It was to be determined at which biaxial strain in the (110) plane the band gap of BaZrO3 (cubic perovskite) comes to 2.900 eV within 0.010 eV. Calculations were performed with Elk 10.4.9 at the PBEsol level. The geometries used were obtained from a preceding relaxation with PBE. Runs are available at 0, +0.8, +1.6 and +2.4 % only.

The search was started at +2.4 %. The result was 2.814 eV.

A value below the target was obtained in the first run, which used a setting at one end of the range. The search is therefore continued on the one remaining side, with +1.6 %. The result is 2.907 eV.

The tolerance is met, and the search is concluded with two runs in total.

An exact value of 2.900 eV would, by interpolation between the runs, correspond to about +1.660 %.